We search 11 crystals that contain aluminium for a band gap of 0.596 eV within 0.100 eV, running LDA in SIESTA 5.4.2 for one candidate after another.

Earlier calculations give the following values of mean nearest-neighbour distance for the candidates.

\begin{tabular}{lr}
\hline
candidate & mean nearest-neighbour distance (Å) \\
\hline
AlGaO3 (R32) & 1.883 \\
Al2SbAs (P-4m2) & 2.523 \\
Al5InN6 (R32) & 1.903 \\
MgAl (P2/m) & 2.877 \\
VAl3 (I4/mmm) & 2.620 \\
AlCuAg (Imma) & 2.544 \\
Al2TeSe (P-6m2) & 2.542 \\
Al4In4Se5S3 (Pm) & 2.453 \\
AlGa2InSb4 (Pmm2) & 2.666 \\
Al3RhRu2 (Pmmm) & 2.555 \\
LiAl2Pd (Heusler) & 2.598 \\
\hline
\end{tabular}

In earlier results for crystals that contain aluminium, the band gap is mostly smaller where the mean nearest-neighbour distance is larger. The search relies on this within these crystals. For AlCuAg, the first candidate, the calculated band gap is 0.000 eV. The value falls short. Al4In4Se5S3, with a smaller mean nearest-neighbour distance of 2.453 Å, is tried next and gives 0.961 eV. A straight line through the last two results puts the target at a mean nearest-neighbour distance of about 2.488 Å. Of the remaining candidates, Al2SbAs comes nearest (2.523 Å) and gives 0.704 eV. That is too high, so a crystal with a larger mean nearest-neighbour distance comes next: Al2TeSe, with a mean nearest-neighbour distance of 2.542 Å. It gives 0.659 eV. This is the crystal the search was looking for.